For Hf2Se3S (P3m1), the aim is to find the biaxial strain in the (0001) plane at which the band gap comes to 0.31 eV, within 0.01 eV, using optB88-vdW calculations in CP2K 2026.2. Only the settings -1.5, -1, -0.5 and 0 % were available for the runs.

With 0 % as the first setting, the result is 0.54 eV.
A value that is too high at an end of the range leaves just one direction to go. So the search moves to -0.5 %. This run gives 0.46 eV.
Linear estimation from the last two runs gives about -1.44 %. Of the available settings, -1.5 % lies nearest, and it yields 0.31 eV.
Here the tolerance is met, and the search stops after three runs in total.

All of the runs described so far are summarised below, in the sequence in which they were performed.

| strain (%) | band gap (eV) |
|---|---|
| 0 | 0.54 |
| -0.5 | 0.46 |
| -1.5 | 0.31 |